I want the share of Pt replaced by Au at which the mean nearest-neighbour distance of Pt (fcc) reaches 2.77 Å, within 0.01 Å. I calculate it with PET-OMAD-S in UPET. Only 0, 25, 50, 75 and 100 % can be computed, so I stay with those.

I start at 100 %. It gives 2.88 Å. Since the first run sat at an extreme setting and gave too high a value, only one direction is left to search. The next run used 50 %. It gave 2.81 Å. Drawing a straight line through the last two results, I expect the target at about 21 %. At 25 %, the nearest setting, the result is 2.80 Å. The last step went the right way, only not far enough. At 0 % the result is 2.77 Å. This result is within the tolerance, so no further runs are needed.

The table lists every run so far, in the order of execution.

\begin{tabular}{lr}
\hline
share replaced (\%) & mean nearest-neighbour distance (Å) \\
\hline
100 & 2.88 \\
50 & 2.81 \\
25 & 2.80 \\
0 & 2.77 \\
\hline
\end{tabular}